The question here is at which biaxial strain in the (110) plane the density of NaLaHf2O6 (I-42m) reaches 7.793 g/cm³, within 0.020 g/cm³. I answered it with SevenNet-0 calculations in SevenNet. Keep in mind that we can run it at -2, -1, 0, +1 and +2 %, and at no other setting.

At +2 %, the first calculation gave 7.364 g/cm³. The value so far is too low. Since stretching a crystal usually lowers its density, the next setting belongs on the side that corrects this, so I tried +1 %, which gives 7.468 g/cm³. A straight line through the last two runs reaches the target at about -2.1 %. The nearest setting available is -2 %, which gave 7.788 g/cm³. That meets the target within the tolerance, so there was no need to go further. In all, the search used three runs.